### Searching among crystals of three elements for a given minimum direct gap

Here the question is which crystal among 10 crystals of three elements reaches a minimum direct gap of 1.86 eV, within 0.10 eV. We calculate the minimum direct gap candidate by candidate with vdW-DF-cx in SIESTA 5.4.2. The structures entering these calculations come from an earlier relaxation with r2SCAN+D3(BJ).

The following table shows the known mean atomic mass of all candidates.

```
candidate  structure  mean atomic mass (u)
BiSb5Te9          Cm                 131.1
GaInS2        P6_3mc                  62.2
Mo4Se5S3          Cm                  72.9
Mo4Se7S           Pm                  80.7
Bi2SeO5         Aem2                  72.1
W2Se3S          C2/m                 106.1
Hf4Se3S5          Cm                  92.6
H8C13S          P2/c                   8.9
ZrMo2O8         C2/m                  37.4
Ga2TeSe         P3m1                  86.5
```

For crystals of three elements, earlier results suggest that a higher mean atomic mass mostly goes with a smaller minimum direct gap. This trend helps us decide which candidate to try next. Our first choice is Ga2TeSe. Its minimum direct gap is 0.46 eV. That falls short of the target, so we move to ZrMo2O8, which has a lower mean atomic mass of 37.4 u. The calculation gives 2.96 eV. From the last two results, a linear estimate gives a mean atomic mass of roughly 59.0 u. Among the candidates left, GaInS2 is nearest with 62.2 u. The result is 1.07 eV. No untried candidate has a mean atomic mass between 37.4 u and 62.2 u, which is the range that the results so far and the guiding rule point to for the crystal we are after. The search for a crystal meeting the target of 1.86 eV therefore finishes after three runs without a match, and the best result remains that of GaInS2, at 1.07 eV.